# Setting the in-plane stress of Zr2Hf2WC5 (R-3m) by way of the biaxial strain in the (0001) plane

We look for the biaxial strain in the (0001) plane that brings the in-plane stress of Zr2Hf2WC5 (R-3m) to 4.94 GPa (tolerance 0.50 GPa), calculating with PET-OMAD-S in UPET. The choice is limited to -1, -0.5, +0.5 and +1 %. Settings in between can't be run.

The first run, at -1 %, gives -5.12 GPa. So far the result is too low. We know that more stretching needs more tensile stress. That points to -0.5 %, which gives -2.51 GPa. The linear estimate from the last two runs is about +0.93 %. The closest available setting is +1 %, and it gives 4.72 GPa. Good enough. The search is finished.